Calculations with PBEsol in Quantum ESPRESSO were run to find the strain along [110] under uniaxial stress that brought the mean nearest-neighbour distance of Si5GeN8 (I-4) to 1.7479 Å within 0.0007 Å. The available runs covered -3, -2, -1 and 0 %, and nothing in between or beyond.

Run one was done at 0 % and gave 1.7502 Å. It was known that stretching a crystal usually moves its atoms apart. As the current value was too high, the search moved to -2 %, which gave 1.7434 Å. A straight line through the last two runs reached the target at about -0.7 %. The nearest available setting was -1 %, which gave 1.7467 Å. The search ended without a match. -1 % and 0 % were adjacent settings whose results bracketed 1.7479 Å, yet both fell outside the tolerance. -1 % came closest at 1.7467 Å, and a straight line between the two results reached the target at roughly -0.7 %.